## Finding a target bulk modulus among crystals that contain aluminium

Which of 13 crystals that contain aluminium has a bulk modulus of 107 GPa, within 5 GPa? The bulk modulus is calculated for one candidate at a time, with PBE in GPAW. Earlier calculations give the formation energy of each candidate. The table lists them.

| candidate | formation energy (eV/atom) |
|---|---|
| Al6CuPt2 (P-3m1) | −0.6350 |
| HfAl3 (I4/mmm) | −0.3901 |
| Al2In2As3P (Pmm2) | −0.3677 |
| Al3InP4 (P-43m) | −0.5309 |
| TiAl (P4/mmm) | −0.4061 |
| AlGaSe3 (Cc) | −0.7145 |
| AlIn3O6 (R3) | −1.8490 |
| AlGaIn2Sb4 (Cm) | −0.1446 |
| AlGa3H12 (R-3m) | 0.2096 |
| TiNbAlC (P-6m2) | −0.6937 |
| AlInAs2 (P-4m2) | −0.3551 |
| AlCu (P4/mmm) | −0.1539 |
| Al7Ga (Fm-3m) | 0.0116 |

Among crystals that contain aluminium, a higher formation energy mostly goes with a lower bulk modulus. Earlier results show this. We use it to pick the next candidate. First up: TiAl, with a bulk modulus of 115 GPa. Above target, so the search turns to a higher formation energy. AlInAs2 has −0.3551 eV/atom and gives 58 GPa. Too low. We move to a lower formation energy and pick HfAl3 (−0.3901 eV/atom). The result is 107 GPa. The result matches 107 GPa within the tolerance. The search among the crystals stops here.